Strain along [001] under uniaxial stress as a handle on the volume per atom of Zr3Hf3N4 (C2/m)

Task: find the strain along [001] under uniaxial stress at which the volume per atom of Zr3Hf3N4 (C2/m) reaches 14.275 Å³, within 0.020 Å³. Each trial is a PBE calculation in VASP 6.6.1. Runs can only be set up at the following settings: -3, -1.5, 0, +1.5 and +3 %.

The first run, at −1.5 %, gives 14.173 Å³. So far the result is too low, and it is known that stretching a crystal usually gives it more volume. The search therefore continues with +1.5 % and obtains 14.399 Å³. A straight line through the last two runs reaches the target at about −0.1 %. The nearest available setting is 0 %, which gives 14.284 Å³. This result lies within the tolerance, and the search ends here.